Which biaxial strain in the (001) plane gives YGaN2 (P-4m2) the wanted effective hole mass

Here I determine the biaxial strain in the (001) plane at which YGaN2 (P-4m2) reaches an effective hole mass of 1.311 mₑ, within 0.008 mₑ, by calculation with PBEsol in SIESTA. I can only carry out calculations at -3, -2, -1 and 0 % and at no other setting.

A first run at 0 % yields 1.381 mₑ. Starting from the extreme setting gave a value that is too high, so I move inward to -2 %. The result is 1.330 mₑ. The straight line through the last two runs crosses the target at about -2.7 %. I therefore calculate at -3 %, the nearest setting, which yields 1.290 mₑ. Between the neighbouring settings -3 % and -2 % the result passes the target of 1.311 mₑ, but neither comes close enough. The nearest is -2 % at 1.330 mₑ. Interpolating linearly, I estimate the target would be reached at about -2.5 %.